### Which biaxial strain in its plane gives the wanted density of states near the Fermi level for HfVSe4 (single layer)

Question: at which biaxial strain in its plane does the density of states near the Fermi level of HfVSe4 (single layer) come to 0.471 states/eV per atom, within 0.004 states/eV per atom? I answer it with PBEsol calculations in GPAW with local orbitals. I can only run the calculation at 0, +1, +2 and +4 %.

The first run, at +2 %, gives 0.495 states/eV per atom. Too high, direction unknown. I try 0 % and get 0.461 states/eV per atom. A linear estimate gives about +0.6 %. I take +1 %, the nearest setting, and get 0.472 states/eV per atom. This is close enough to 0.471 states/eV per atom. The search ends after three runs.